### The mean nearest-neighbour distance of crystals of space group Pm that contain tellurium and the search for a target value

We look among 14 crystals of space group Pm that contain tellurium for one with a mean nearest-neighbour distance of 2.5764 Å, within 0.0200 Å. The mean nearest-neighbour distance is calculated with PBEsol in the unnamed code, one candidate after another. Before the search begins, the mean atomic mass is known for all candidates. The values are listed below.

| candidate | mean atomic mass (u) |
|---|---|
| Pb2TeS | 143.51 |
| Zn2Cd2TeS3 | 72.42 |
| Li2YSbTe3Se | 85.79 |
| ScNi6TeC2S | 52.80 |
| Mg4TeSe2S | 51.85 |
| MgZnCd2Te4 | 103.11 |
| Ge2TeS | 76.23 |
| Mg5CdTe6 | 83.29 |
| Cd3Ni3Te4 | 102.37 |
| Mg3CdTe4 | 86.97 |
| Sn2TeS | 99.27 |
| Cd4Te3S | 108.06 |
| Sn2Pb6TeSe5S2 | 129.20 |
| SnPb3Te2Se2 | 144.18 |

Earlier results for crystals of space group Pm that contain tellurium show that those with a higher mean atomic mass mostly have a larger mean nearest-neighbour distance. We use this to guide the choice among the candidates.

Starting with Pb2TeS, we obtain a mean nearest-neighbour distance of 2.8806 Å.

To bring the value down, the next candidate is Cd4Te3S, with a lower mean atomic mass, namely 108.06 u. Its result is 2.6662 Å.

A straight line through the last two results puts the target at a mean atomic mass of about 93.21 u. Of the candidates left, Sn2TeS comes nearest, at 99.27 u, and it gives 2.7701 Å.

For Sn2TeS the value has moved the wrong way, although the mean atomic mass suggested otherwise. This is a reminder that the mean atomic mass is only a rough guide, and the search continues. To bring the value down, the next candidate is Ge2TeS, with a lower mean atomic mass, namely 76.23 u. Its result is 2.5658 Å.

This value lies within the tolerance of the target, so this crystal is the one we were looking for.